Our goal was a density of states near the Fermi level of 0.74 states/eV per atom, within 0.01 states/eV per atom, for Y2NiRu3 (R-3m). The question was which biaxial strain in the (11-20) plane gave this, and we found out by calculation with PBEsol in GPAW. We could only run calculations at 0, +1, +2 and +3 %, so we limited the search to these settings.

At +2 %, the first calculation gave 0.78 states/eV per atom. The value was above the target, but a single run did not show the direction to move in. We tried +3 % next and got 0.82 states/eV per atom.

A linear estimate from the last two runs put the target near +1.0 %. We used +1 %, the closest setting we could take, and obtained 0.74 states/eV per atom. That result fell within the tolerance of the target, and we ended the search after three runs.